Matching a desired maximum zone-centre phonon frequency without LO shift within crystals of space group P6/mmm

Which of 12 crystals of space group P6/mmm has a maximum zone-centre phonon frequency without LO shift of 263 cm⁻¹, within 30 cm⁻¹? To answer this, the maximum zone-centre phonon frequency without LO shift is calculated candidate by candidate at the PBEsol level using GPAW. Previously computed values of the volume per atom are collected for all candidates in the following table.

```json
[
  {"candidate": "LuB2", "volume per atom (Å³)": 10.89},
  {"candidate": "Zn2Cd", "volume per atom (Å³)": 16.82},
  {"candidate": "FeB2", "volume per atom (Å³)": 7.11},
  {"candidate": "LiGa2", "volume per atom (Å³)": 16.67},
  {"candidate": "YSi2", "volume per atom (Å³)": 18.62},
  {"candidate": "Hg", "volume per atom (Å³)": 24.13},
  {"candidate": "ZrB2", "volume per atom (Å³)": 10.05},
  {"candidate": "LiAg2", "volume per atom (Å³)": 16.99},
  {"candidate": "LaAu2", "volume per atom (Å³)": 23.31},
  {"candidate": "HfB2", "volume per atom (Å³)": 9.79},
  {"candidate": "Nb", "volume per atom (Å³)": 17.78},
  {"candidate": "TiB2", "volume per atom (Å³)": 8.39}
]
```

Among crystals of space group P6/mmm, previous calculations show that a larger volume per atom generally accompanies a lower maximum zone-centre phonon frequency without LO shift. The selection is informed by this correlation.

The search starts with Nb, yielding 198 cm⁻¹. With the value too low, a smaller volume per atom is sought, and LiGa2 (16.67 Å³) is selected. It returns 262 cm⁻¹. The target is reproduced within the tolerance, and this crystal is accordingly selected.